The question in this section is which of 9 crystals of space group P2_1 has a longitudinal speed of sound of 5.4 km/s, to within 0.1 km/s. The longitudinal speed of sound was calculated one candidate at a time with PBEsol in the unnamed plane-wave code. Values of the volume per atom from earlier calculations are available for all the candidates and are listed in the table.

\begin{tabular}{lr}
\hline
candidate & volume per atom (Å³) \\
\hline
LaTaO4 & 12.456 \\
YTaO4 & 11.712 \\
HfTiSe4 & 21.179 \\
YNbO4 & 11.771 \\
LuNbO4 & 11.492 \\
SiC & 10.365 \\
Re2SiGe & 14.013 \\
ScTaO4 & 10.761 \\
ScNbO4 & 10.761 \\
\hline
\end{tabular}

Among crystals of space group P2_1, previous results show that the longitudinal speed of sound is mostly lower where the volume per atom is larger, so the choice was guided by the volume per atom.

The search started with SiC, giving a longitudinal speed of sound of 9.0 km/s. Since the result is too high, I moved to HfTiSe4, whose volume per atom is larger at 21.179 Å³, and this gives 3.6 km/s. The result falls short of the target, so Re2SiGe was chosen for its smaller volume per atom (14.013 Å³). It gives 5.2 km/s. Based on a straight line through the last two results, the volume per atom needed is about 13.117 Å³. The closest remaining candidate is LaTaO4 (12.456 Å³), giving 5.4 km/s. This is close enough to 5.4 km/s to meet the tolerance, so this crystal is the one that was wanted.